Question: at what pressure is the maximum zone-centre phonon frequency without LO shift of FeNi (P4/mmm) equal to 310.44 cm⁻¹, within 1.00 cm⁻¹? Method: r2SCAN calculations with VASP. Keep in mind that runs can be done at 0, 2, 4 and 8 GPa and nowhere in between.

Start with 0 GPa: the result is 304.92 cm⁻¹. The first result, taken at an end of the range, was too low. That leaves settings on one side only, so we go on with 4 GPa, which yields 316.94 cm⁻¹. A linear estimate from the last two runs points to about 1.8 GPa, so we run at 2 GPa, the closest setting, and get 310.95 cm⁻¹. That is close enough to 310.44 cm⁻¹, so we stop.